Goal: one of 14 crystals that contain gallium with a band gap of 0.554 eV, within 0.060 eV. Candidates are calculated singly with PBEsol in Quantum ESPRESSO. For the structures, I used the result of a relaxation with LDA done before these runs.

The table below lists the mean atomic mass of each candidate, which is already known.

| candidate | mean atomic mass (u) |
|---|---|
| Al3Ga3Sb5P (P3m1) | 77.49 |
| AlGaIn2As4 (Pmm2) | 78.25 |
| ZnGa2Se2S2 (Cmm2) | 60.98 |
| AlGaSbAs (R3m) | 73.35 |
| GaCuSe2 (P4/mmm) | 72.80 |
| AlGa3P2N2 (Cmm2) | 40.76 |
| GaInB2Sb2P2 (P3m1) | 63.95 |
| GaBSbAs (R3m) | 69.30 |
| GaIn3Sb4 (P-43m) | 112.65 |
| GaInSbAs (R3m) | 95.31 |
| Sc3GaIn2N6 (C2/m) | 43.19 |
| YScGaInN4 (P2/m) | 46.80 |
| AlGaIn2Sb4 (Pmm2) | 101.67 |
| ScAlGaN3 (Imm2) | 30.61 |

For crystals that contain gallium, earlier results link a higher mean atomic mass to a lower value of band gap in most cases. I pick candidates with this in mind.

The search begins with ZnGa2Se2S2. Its band gap is 1.395 eV. Too high, so I move to a higher mean atomic mass and pick GaInSbAs (95.31 u). The result is 0.000 eV. From the last two results, a linear estimate puts the target at a mean atomic mass of about 81.68 u. Among the remaining crystals, AlGaIn2As4 is closest with 78.25 u. It gives 0.361 eV. Linear estimate from the last two runs: a mean atomic mass of about 69.13 u. Of those left, GaBSbAs (69.30 u) is nearest and gives 0.513 eV. With this crystal the search is complete after four runs.